Finding the pressure that gives ZrRu3C (Pm-3m) the volume per atom we want

Our goal here is a volume per atom of 13.02 Å³ for ZrRu3C (Pm-3m), within 0.01 Å³. We vary the pressure and calculate each setting with PBEsol in VASP 6.6.1. We can only run calculations at 0, 2, 4 and 6 GPa, so those are the settings we have to work with.

We begin with 0 GPa, which gives 13.27 Å³. Right now we are too high. Here the physics helps: pressure lowers the volume per atom. That points us to 4 GPa, which gives 13.10 Å³.

A straight line through the last two runs hits the target at about 5.9 GPa. The nearest setting we can use is 6 GPa, and it gives 13.01 Å³. This one lands close enough to 13.02 Å³, inside the tolerance, and the search ends.